Finding a wanted density of states near the Fermi level among crystals of space group P-4m2

We search 12 crystals of space group P-4m2 for one with a density of states near the Fermi level of 1.10 states/eV per atom, within 0.03 states/eV per atom. Each candidate is calculated in turn with PBEsol in Quantum ESPRESSO 7.5.

For each candidate the volume per atom is already known from earlier calculations:

```
candidate	volume per atom (Å³)
La3Sc3Hg2C2	22.1
Mn2Co3Au3	13.5
Co4Ni3Cu	10.5
Hf2ZnCuSi4	15.0
HfNbO4	10.6
HfMoC2	13.9
Ge2SnPb	30.1
GaInBi2	34.8
Fe3Co3Pb2C2	11.3
Zr2ZnCuSi4	15.3
Ti2ZnCuSi4	13.6
ZrAlTlAs2	26.2
```

Earlier results for crystals of space group P-4m2 show that those with a larger volume per atom mostly have a lower density of states near the Fermi level. This guides the choice of candidates.

First we calculate Hf2ZnCuSi4 and obtain 0.15 states/eV per atom. Too low, so we pick a smaller volume per atom. For Co4Ni3Cu, with 10.5 Å³, we get 1.11 states/eV per atom. This crystal is the one we were looking for.